**Searching films that contain cadmium for a target work function**

One candidate at a time, PBEsol calculations in VASP give the work function of 13 films that contain cadmium, until one reaches 3.85 eV within 0.06 eV. For each candidate, the mean nearest-neighbour distance is already known from previous calculations:

```
candidate	crystal structure	film	mean nearest-neighbour distance (Å)
LiMgCd6(0001)	–	10 Å, Li at the surface	3.056
Zn2Cd5Ag3(11-20)	–	8 Å, Zn at the surface	2.734
CaCd3(111)	–	13 Å, Ca at the surface	3.127
LiCdPtSn(110)	F-43m	4.6 Å	2.762
LiCdPt2Pb2(110)	–	9 Å, Li at the surface	2.715
La3Cd4Hg2(11-20)	–	8 Å, Cd at the surface	3.031
CdAgSb(110)	half-Heusler	11.6 Å	2.800
CaLa2ScCd4(110)	–	11 Å, Sc at the surface	3.128
ScAlCdAg(110)	F-43m	4.7 Å	2.858
CdSe(110)	rock salt	16.0 Å	2.730
Mg3Cd2Bi5(11-20)	–	9 Å, Cd at the surface	3.023
Cd3Cu2O5(001)	–	12 Å, Cu at the surface	2.191
CdS(110)	rock salt	9.5 Å	2.622
```

Earlier results for films that contain cadmium show that those with a larger mean nearest-neighbour distance mostly have a smaller work function. This guides the choice among the candidates.

First comes Cd3Cu2O5(001), whose work function is 6.00 eV. The last value is too high. A larger mean nearest-neighbour distance points to Mg3Cd2Bi5(11-20), at 3.023 Å, which gives 3.87 eV. Its value matches the target of 3.85 eV within the tolerance, so this is the crystal the search looked for.